The aim of this search is the pressure that brings the density of ScAlGaInAs4 (Pm) to 4.523 g/cm³ within 0.007 g/cm³. All runs use r2SCAN in VASP 6.6.1. Runs are possible only at 0, 0.5, 1 and 2 GPa, so the answer has to come from these settings.

I started at 0.5 GPa, which gives 4.545 g/cm³. The value so far was too high. Since pressure raises the density, I moved to 0 GPa, on the side this points to, and obtained 4.511 g/cm³. I found no setting that works. The target of 4.523 g/cm³ falls between the results for 0 GPa and 0.5 GPa, and there is no available setting between these two. Both results miss the tolerance. The closest is 0 GPa, at 4.511 g/cm³. Interpolating linearly, I estimate that the target would be reached at about 0.18 GPa.